Search over thickness of a film with (10-11) faces for the target density of states near the Fermi level of HfB2 (P6/mmm)

Target: a density of states near the Fermi level of 0.237 states/eV per atom for HfB2 (P6/mmm), tolerance 0.006 states/eV per atom. Variable: thickness of a film with (10-11) faces. Calculations: r2SCAN in VASP. The accessible settings are limited to 6.4, 10.6, 14.9 and 19.2 Å.

Run 1 at 6.4 Å: 0.265 states/eV per atom. First run at an extreme setting: value too high. Remaining settings are all on one side. Next run: 14.9 Å, result 0.170 states/eV per atom. The target lies between the results at 6.4 Å and 14.9 Å, so the next run is at 10.6 Å, between the two. It gives 0.234 states/eV per atom. The target of 0.237 states/eV per atom is met within tolerance, and the search stops here.